# The surface energy of films that contain magnesium and a search for a target value

Here the question is which of 9 films that contain magnesium has a surface energy of 0.24 J/m², within 0.04 J/m². To answer it, I calculate the surface energy with LDA in VASP, one crystal at a time. The following table lists the mean nearest-neighbour distance for every candidate, as known from earlier calculations.

```
candidate        crystal structure    film  mean nearest-neighbour distance (Å)
Mg2ZnO3(10-10)               P-3m1  10.3 Å                                1.970
MgZn2O3(11-20)                P3m1   9.6 Å                                1.904
Mg2PtSi(10-10)            P6_3/mmc   3.7 Å                                2.374
MgZn4S5(11-20)                 R3m   7.6 Å                                2.260
MgAg(11-20)                   R-3m   8.9 Å                                2.759
Mg3ZnS4(110)                P4/mmm  12.7 Å                                2.484
MgSn2Br6(10-10)              P-31m  18.2 Å                                2.695
Mg2SeS(11-20)                  R3m  18.2 Å                                2.432
Mg2Ni(101)                  I4/mcm   9.9 Å                                2.489
```

Earlier results for films that contain magnesium show that those with a larger mean nearest-neighbour distance mostly have a lower surface energy. I use this to guide my choice.

For Mg3ZnS4(110), the first crystal I calculate, the result is 0.53 J/m².

Too high, so the next candidate should have a larger mean nearest-neighbour distance. I pick MgSn2Br6(10-10), with 2.695 Å, which gives 0.25 J/m².

This is the crystal I was looking for, so the search ends here.